Finding the strain along [010] under uniaxial stress that gives CuPtAsS2 (Cmc2_1) a chosen transverse strain

The task is to find the strain along [010] under uniaxial stress at which CuPtAsS2 (Cmc2_1) has a transverse strain of 0.782 %, to within 0.080 %. The calculations use PBEsol in the unnamed plane-wave code. Only the following settings are available for runs: -2.4, -1.2, +1.2 and +2.4 %.

A first calculation at +2.4 % yields -0.766 %. Our current result is too low. We know that a crystal that is stretched in one direction usually shrinks across it, and this tells us to move to +1.2 %. There the value is -0.393 %. Drawing a straight line through the last two results, we expect the target near -2.6 %. We run at -2.4 %, the closest setting available, and obtain 0.786 %. We have reached the target of 0.782 % within the tolerance, which ends the search.